**Screening crystals of two elements for a target minimum direct gap**

Among 10 crystals of two elements, I am looking for one with a minimum direct gap of 2.74 eV, within 0.08 eV. I calculate the minimum direct gap one candidate at a time with revPBE+D3(BJ) in GPAW.

For each candidate, the mean nearest-neighbour distance from earlier calculations is listed below.

| candidate | structure | mean nearest-neighbour distance (Å) |
|---|---|---|
| ZnTe | zinc blende | 2.6167 |
| AlH3 | R-3c | 1.7082 |
| GeO2 | I4_1/amd | 1.8896 |
| SnSe2 | CdI2 type | 2.7198 |
| BP | wurtzite | 1.9383 |
| InP | wurtzite | 2.5370 |
| ZnS | zinc blende | 2.3185 |
| SnS2 | CdI2 type | 2.5729 |
| GeO2 | rutile | 1.8984 |
| ZnSe | zinc blende | 2.4371 |

I used a trend from earlier results for crystals of two elements. Those with a larger mean nearest-neighbour distance mostly have a smaller minimum direct gap.

The first candidate is AlH3, with a minimum direct gap of 3.07 eV.

Above target, so the next candidate is GeO2 (I4_1/amd), with a larger mean nearest-neighbour distance of 1.8896 Å. It gives 2.73 eV.

This crystal is the one that matches the target of 2.74 eV, so the search is complete.